At which biaxial strain in the (0001) plane does the volume per atom of Al5Ir (R-3c) reach 15.29 Å³, within 0.02 Å³? PET-OMat-S calculations in UPET answer this. The answer is limited to the computed settings, which are -1.6, -0.8, 0, +0.8 and +1.6 %.

Starting at 0 %, the run gives 15.21 Å³.
The value so far is too low. Since stretching a crystal usually gives it more volume, the next run uses +1.6 %, which gives 15.40 Å³.
By linear estimate from the last two runs, the target lies near +0.67 %. The run at +0.8 %, the closest setting available, gives 15.30 Å³.
With this run the target of 15.29 Å³ is reached within the tolerance, after three runs in all.